Tuning the mean nearest-neighbour distance of LiTa2AgO6 (R32) by biaxial strain in the (0001) plane

The aim is to find the biaxial strain in the (0001) plane at which LiTa2AgO6 (R32) has a mean nearest-neighbour distance of 2.0637 Å to within 0.0020 Å. Each run is a PBEsol calculation in SIESTA. Calculations are available only at -1.5, 0, +1.5 and +3 %.

We start at +1.5 % and obtain 2.0454 Å. The value so far is too low. Since stretching a crystal usually moves its atoms apart, the next run uses +3 %, which gives 2.0628 Å. With the result this close to 2.0637 Å, within the tolerance, no further runs are needed. The search took two runs.